# Screening crystals that contain aluminium by density

Which of 10 crystals that contain aluminium has a density of 8.9 g/cm³, within 0.2 g/cm³? We calculate the density with PET-OMat-S in UPET, one candidate at a time. The following table shows the known mean atomic mass of each candidate.

| candidate | mean atomic mass (u) |
|---|---|
| AlGa2SbP2 (I-4m2) | 58.36 |
| Al2SiO5 (C2/c) | 20.26 |
| Al4NiRhRu2 (Pmm2) | 58.96 |
| AlCu2Ag (R-3m) | 65.49 |
| YAlGa2N4 (Pm) | 38.92 |
| Al3Cu2Ru5 (P2/m) | 71.34 |
| Nb2AlC (P6_3/mmc) | 56.20 |
| MnAl2RePb2 (P-4m2) | 118.25 |
| LiAl2HgPd4 (R-3m) | 85.90 |
| Al2NiO4 (spinel) | 25.24 |

In earlier results for crystals that contain aluminium, the mean atomic mass and the density mostly rise together, so a higher mean atomic mass points to a higher density. This guides the choice.

The search starts with MnAl2RePb2, which gives 9.9 g/cm³.

Too high. The next choice is LiAl2HgPd4, with a lower mean atomic mass of 85.90 u, and it yields 9.3 g/cm³.

Drawing a straight line through the previous two points, the target should be near a mean atomic mass of 64.33 u. The nearest remaining candidate is AlCu2Ag, at 65.49 u, which gives 7.8 g/cm³.

The linear estimate from the last two results is a mean atomic mass of about 80.46 u. The closest remaining candidate is Al3Cu2Ru5, with 71.34 u, and it yields 8.9 g/cm³.

This result meets the tolerance, so this crystal is the one we wanted.